**Finding the biaxial strain in the (100) plane that gives W4TeSe6S (Cm) a chosen mean nearest-neighbour distance**

This section looks for the biaxial strain in the (100) plane that gives W4TeSe6S (Cm) a mean nearest-neighbour distance of 2.508 Å, allowing a tolerance of 0.001 Å. The calculations were carried out with PET-OMat-S+D3(BJ) in UPET 0.3.1. In practice, runs were possible at the following settings and no others: -2.25, -1.5, -0.75 and 0 %.

At -1.5 %, the first calculation gives 2.512 Å. It is known that stretching a crystal usually moves its atoms apart. As the result up to this point was too high, this pointed towards -2.25 %, which gave 2.508 Å. The result is within the tolerance of the target, so the search finished after two runs.